## Tuning the minimum direct gap of LiAlS2 (P3m1) by varying the biaxial strain in the (0001) plane

For LiAlS2 (P3m1), which biaxial strain in the (0001) plane gives a minimum direct gap of 1.212 eV, to within 0.020 eV? Calculations with WC, run in GPAW 26.7.0, will tell us. Calculations are possible at -3, -1.5, 0, +1.5 and +3 %, but not at any setting in between.

A first run at 0 % yields 1.433 eV. That value is too high, but a single run does not show in which direction to move. A second run at -3 % gives 1.607 eV. From a straight line through the two most recent points, the target lies near +3.8 %. At +3 %, the nearest available setting, the result is 1.224 eV. The run at +3 % gives 1.224 eV, close enough to 1.212 eV. The search is complete after three runs.

All of the runs mentioned in this section are set out in the table below, in order of when they were carried out.

| strain (%) | minimum direct gap (eV) |
|---|---|
| 0 | 1.433 |
| -3 | 1.607 |
| 3 | 1.224 |